Using GLLB-SC in GPAW 26.7.0, we calculate the band gap of 14 crystals that contain phosphorus one by one until we find a value within 0.090 eV of 2.619 eV. Keep in mind that the geometries come from an earlier relaxation with PBEsol.

The candidates and their known mean atomic mass are listed below.

```
candidate	mean atomic mass (u)
Al2Ga2Sb3P (Amm2)	74
Ga2AsP (Cmm2)	61
MgCdGe2P4 (I-4)	51
B3AsP2 (Pmm2)	28
CdGeP2 (I-42d)	62
GaInP2 (R3m)	62
Al8Sb4AsP3 (R3m)	54
Ga2InSbP2 (I-4m2)	73
Al4AsP3 (Pm)	34
Al2GaAsP2 (P3m1)	43
Li4PCl (R-3m)	16
Al2InP3 (Imm2)	44
AlGaIn3P5 (Cm)	60
Al5GaP6 (P31m)	33
```

We rely on a trend seen earlier for crystals that contain phosphorus: where the mean atomic mass is higher, the band gap is mostly smaller. This helps decide which candidate comes next.

The calculation for GaInP2, our first candidate, returns 1.485 eV.

The result falls short, so we pick Al4AsP3, with a lower mean atomic mass of 34 u. Its result is 2.543 eV.

This is close enough to the target, and the search among the candidates ends here after two runs.